Picking one of the crystals of three elements by its band gap

Which of these 15 crystals of three elements has a band gap of 3.1 eV, within 0.1 eV? To find out, I calculate the band gap for one candidate at a time with PBE+D3(BJ) in Quantum ESPRESSO. These values were computed on structures that had already been relaxed with LDA.

For every candidate the mean atomic mass is already available, as shown in the following table.

| candidate | structure | mean atomic mass (u) |
|---|---|---|
| In2HgTe4 | I-4 | 134.4 |
| Ga4InP5 | R3m | 54.9 |
| Ga2AsP | R3m | 61.3 |
| CsPbBr3 | Pnma | 116.0 |
| LiInO | P4/mmm | 45.9 |
| Ga4InN5 | R3m | 46.4 |
| GaInSe3 | Cm | 84.3 |
| CuAu5Sn6 | P-3m1 | 146.7 |
| NaBiS2 | I4_1/amd | 74.0 |
| Ca2Au2Pb | P4/mbm | 136.3 |
| Si3Ge3N8 | C2 | 29.6 |
| Ga4InAs5 | R3m | 76.8 |
| Si3SnO8 | Cmmm | 27.6 |
| ZnIn2Te4 | I-4 | 115.1 |
| CsBiF6 | R-3 | 57.0 |

The choice was guided by earlier results for crystals of three elements, where those with a higher mean atomic mass mostly had a smaller band gap.

1. Starting with Ga4InP5, the result was 1.2 eV.
2. That is too low, so the next candidate has a lower mean atomic mass: Si3SnO8, with 27.6 u. It gave 3.8 eV.
3. A linear estimate from the last two results points to a mean atomic mass of about 35.0 u. I took Si3Ge3N8, the nearest of those left with 29.6 u, and got 3.2 eV.

With 3.2 eV, Si3Ge3N8 meets the target of 3.1 eV. In all, this took three runs.